Picking a crystal with a set density from crystals of space group I4/mmm that contain ruthenium

Here the task is to pick, out of 8 crystals of space group I4/mmm that contain ruthenium, one whose density is 4.5 g/cm³, within 0.1 g/cm³. Each candidate is run separately with PET-OMat-S in UPET 0.3.1. Already known for every crystal is the mean atomic mass, given in the table below.

| candidate | mean atomic mass (u) |
|---|---|
| YRu2Si2 | 69.44 |
| YRu2P2 | 70.60 |
| HoRu2Sn2 | 120.90 |
| Al4Co2RhRu | 53.72 |
| Al4Co2AgRu | 54.34 |
| Al4NiRu | 44.62 |
| ZrRu2Si2 | 69.91 |
| IrRu4 | 119.30 |

The choice is guided by a trend seen in earlier results for crystals of space group I4/mmm that contain ruthenium: a higher mean atomic mass mostly goes with a higher density. I began with YRu2Si2 and got a density of 6.9 g/cm³. To bring the value down, Al4NiRu is next, as its mean atomic mass is lower (44.62 u). The result is 4.6 g/cm³. Close enough: this is the crystal that was wanted.